## The band gap of crystals that contain magnesium: a screening study

The task is to find, among 15 crystals that contain magnesium, one with a band gap of 0.53 eV, within 0.10 eV. Candidates are calculated one after another with PBEsol+D3(BJ) in GPAW. All calculations start from structures previously relaxed with r2SCAN. The table gives the known mean atomic mass of every candidate.

| candidate | structure | mean atomic mass (u) |
|---|---|---|
| MgZn3O4 | Cm | 35.56 |
| MgSb2O6 | Cmmm | 40.42 |
| MgZnGa4O8 | F-43m | 35.47 |
| MgCdSe2 | P3m1 | 73.66 |
| MgZn3O4 | Pc | 35.56 |
| Mg3ZnO4 | P-6m2 | 25.29 |
| CaMgSi2O6 | C2/c | 21.65 |
| Mg3SbAs | Cmme | 53.92 |
| Mg2GeSnO6 | Cc | 33.59 |
| MgGaAu2 | P6_3/mmc | 121.99 |
| Mg3SeS2 | Cm | 36.00 |
| MgZn3O4 | Cc | 35.56 |
| MgAlAu2 | P6_3/mmc | 111.31 |
| MgCd2Te3 | Imm2 | 105.32 |
| MgCd5SeS5 | P31m | 68.80 |

Among crystals that contain magnesium, a higher mean atomic mass has mostly gone with a smaller band gap in earlier results. This guides which candidate to try next.

We start with MgZn3O4 (Pc), which gives 1.29 eV.

This is too high, so we move to a crystal with a higher mean atomic mass: Mg3SbAs, with 53.92 u. It gives 0.00 eV.

From a straight line through the two most recent results, the target corresponds to a mean atomic mass of about 46.38 u. The closest remaining crystal is MgSb2O6 (40.42 u), with a result of 0.60 eV.

That is within the tolerance, so the search ends with this crystal.